Among 11 crystals of space group P3m1 that contain chlorine, one with a formation energy of −2.71 eV/atom is sought. The tolerance is 0.04 eV/atom. Calculations run one by one with UPET and PET-MAD-S 1.6+D3(BJ). The table gives the known mean atomic mass for every candidate.

| candidate | mean atomic mass (u) |
|---|---|
| Zn3CdBr2Cl6 | 56.75 |
| CuBiSbCl | 107.43 |
| Ca2BrCl3 | 44.40 |
| TiAsCl | 52.75 |
| Cd2PCl | 72.81 |
| CuAgBrCl | 71.69 |
| ZnCd3Br2Cl6 | 64.59 |
| CuBiAsCl | 95.72 |
| Zn2BrCl3 | 52.84 |
| Ag4I3Cl | 105.95 |
| CuBiPCl | 84.74 |

Among crystals of space group P3m1 that contain chlorine, a higher mean atomic mass mostly goes with a higher formation energy. This rule comes from earlier results. It is used to pick the next candidate.

First, ZnCd3Br2Cl6 is calculated. It gives −1.35 eV/atom. The value is too high. The search moves to a lower mean atomic mass. For Ca2BrCl3, with 44.40 u, the result is −2.72 eV/atom. The target of −2.71 eV/atom is met by Ca2BrCl3, with −2.72 eV/atom. The search used two runs.